This search looks for the pressure at which the density of CdZnS2 (P-4m2) comes to 4.595 g/cm³, within 0.006 g/cm³. Each run uses PET-MAD-S 1.6+D3(BJ) in UPET. Only the values 0, 0.5, 1 and 2 GPa can be sampled in the calculations.

The starting point is 2 GPa. It gives 4.702 g/cm³.

The value is too high at this point. We moved to 1 GPa, since pressure raises the density. The new value is 4.640 g/cm³.

From a straight line through the last two points, the target lies at about 0.27 GPa. The run at 0.5 GPa gives 4.608 g/cm³.

The step went the right way. Going further, to 0 GPa, gives 4.576 g/cm³.

None of the available settings fits. The target of 4.595 g/cm³ lies between the results of the neighbouring settings 0 GPa and 0.5 GPa. Neither is close enough. The best is 0.5 GPa, which gives 4.608 g/cm³. By a straight line, the target would be reached at about 0.30 GPa.